The target is a maximum zone-centre vibration frequency of 371.3 cm⁻¹ ± 9.0 cm⁻¹ for AlInP2 (P-4m2). The required share of P replaced by As is found from PBEsol runs in VASP 6.6.1. The accessible settings are restricted to 0, 25, 50, 75 and 100 %.

We begin at 100 % and obtain 345.0 cm⁻¹. The opening run at an extreme setting came out too low, which leaves settings on one side only. At 50 %, the value is 399.0 cm⁻¹. The last two results, joined by a straight line, meet the target near 76 %. At 75 %, the closest available setting, the value is 389.2 cm⁻¹. No available setting reaches the target of 371.3 cm⁻¹ within tolerance. The results for the neighbours 75 % and 100 % lie on either side, with 75 % closest at 389.2 cm⁻¹. A straight line between them meets the target at about 85 %.

Runs are summarized below in the sequence in which they were carried out.

| share replaced (%) | max. vibration at Γ (cm⁻¹) |
|---|---|
| 100 | 345.0 |
| 50 | 399.0 |
| 75 | 389.2 |